Sifting through films with (110) faces in pursuit of a given surface energy

Among 16 films with (110) faces, is there one whose surface energy comes to 1.53 J/m², within 0.10 J/m²? The surface energy of each candidate is worked out in turn, using PBEsol in GPAW.

For each candidate, the mean nearest-neighbour distance has already been calculated. Those values are as follows.

| candidate | crystal structure | film | mean nearest-neighbour distance (Å) |
|---|---|---|---|
| LiZn(110) | CsCl type | 4.3 Å | 2.63 |
| LuAlNiRe(110) | F-43m | 8.9 Å | 2.55 |
| HfTiC2(110) | P4/mmm | 4.5 Å | 2.13 |
| CdTe(110) | zinc blende | 7.0 Å | 2.76 |
| ScNbSi4(110) | F222 | 6.4 Å | 2.47 |
| ZrTi2CN2(110) | I4mm | 4.4 Å | 2.08 |
| Si3Ge2C3(110) | Fmm2 | 11.9 Å | 1.96 |
| NiGe(110) | Pnma | 4.3 Å | 2.37 |
| TiNbGe4(110) | F222 | 4.3 Å | 2.59 |
| ScN(110) | rock salt | 4.7 Å | 2.18 |
| Pt2SiGe(110) | P4mm | 9.8 Å | 2.46 |
| TiMoN(110) | I4_1md | 4.4 Å | 1.95 |
| InAgSe2(110) | I-42d | 6.4 Å | 2.55 |
| InAuSn2(110) | P4/mmm | 4.8 Å | 2.99 |
| ScAlAg2(110) | Heusler | 4.6 Å | 2.73 |
| SnS(110) | rock salt | 12.2 Å | 2.65 |

Looking at earlier results for films with (110) faces, a larger mean nearest-neighbour distance generally comes with a lower surface energy. This trend, limited to films with (110) faces, shapes the search.

For HfTiC2(110), the first crystal calculated, the surface energy is 1.94 J/m². Since the value is above the target, a crystal with a larger mean nearest-neighbour distance comes next. NiGe(110), whose mean nearest-neighbour distance is 2.37 Å, yields 1.58 J/m². This is the crystal being sought, so the search ends here.